At which share of Fe replaced by Ga does the formation energy of Fe2O3 (R-3c) reach −1.328 eV/atom, within 0.030 eV/atom? Calculations with PBEsol in VASP 6.6.1 answer this. The available settings are 0, 25, 75 and 100 %. No others can be used.

The search begins at 75 %, with a result of −1.746 eV/atom. The result falls short of the target. We need a second point to find the direction. At 0 % we get −1.320 eV/atom. This is within the tolerance, and the search ends.